Finding the biaxial strain in the (001) plane that gives SrTiZnNi2 (Amm2) the wanted density

For SrTiZnNi2 (Amm2), we search for the biaxial strain in the (001) plane that gives a density of 5.724 g/cm³, within 0.010 g/cm³. Each run uses PET-OMat-S in UPET 0.3.1. The workflow accepts only -2, -1, 0, +1 and +2 % as settings, so the answer has to come from this list.

Our first run uses 0 % and returns 5.609 g/cm³. The current value is too low. Physics tells us that stretching a crystal usually lowers its density. On that basis we pick −2 % next and get 5.720 g/cm³. That is within the tolerance, so no further runs are needed.